**The share of Sb replaced by As at which LaSb (rock salt) reaches a target lattice parameter a**

The question here is which share of Sb replaced by As sets the lattice parameter a of LaSb (rock salt) to 6.4782 Å, within 0.0200 Å, and we answer it with PET-OMAD-S calculations in UPET 0.3.1. Calculations are possible at 0, 25, 50, 75 and 100 % and at no intermediate or further settings.

The search begins at 75 %, where the result is 6.2454 Å. The result falls short of the target, but one run alone does not indicate the direction. A second run at 50 % gives 6.3194 Å. We move further in the same direction, to 25 %, since the last step falls short. This yields 6.4180 Å. The last two runs, joined by a straight line, point to about 10 %. At 0 %, the nearest available setting, the result is 6.4882 Å. This is close enough to the target of 6.4782 Å, which ends the search after four runs.

The following table summarises all of these runs in the sequence in which they are carried out.

```
share replaced (%)   a (Å)
75                  6.2454
50                  6.3194
25                  6.4180
0                   6.4882
```